To find the biaxial strain in the (0001) plane that brings the strain normal to the plane of BP (wurtzite) to -0.115 %, within a tolerance of 0.020 %, a sequence of GFN1-xTB calculations was run with tblite. It should be kept in mind that the available settings are limited to -1, -0.5, +0.5 and +1 %.

The opening run is made at +1 % and returns -0.198 %. The result so far was too low, and since a crystal that is stretched in a plane usually gets thinner across it, the next run used +0.5 %, which gave -0.104 %. As this result falls within the tolerance around the target of -0.115 %, the search stopped at this point.